Setting the surface energy of Sb (R-3m) through the thickness of a film with (10-11) faces

I looked for the thickness of a film with (10-11) faces at which the surface energy of Sb (R-3m) reaches 0.24 J/m², within 0.01 J/m², by calculating it with PBE in VASP. Only 7.2, 10.8, 14.4 and 18 Å can be used as settings.

Starting at 10.8 Å, I obtain 0.27 J/m². This is above the target, and a single run does not show which way to go, so I made a second run at 14.4 Å. It gives 0.30 J/m².

That moved the result away from the target, so the next run was on the other side, at 7.2 Å. It yields 0.24 J/m². That is close enough to the target of 0.24 J/m², and no further runs were needed.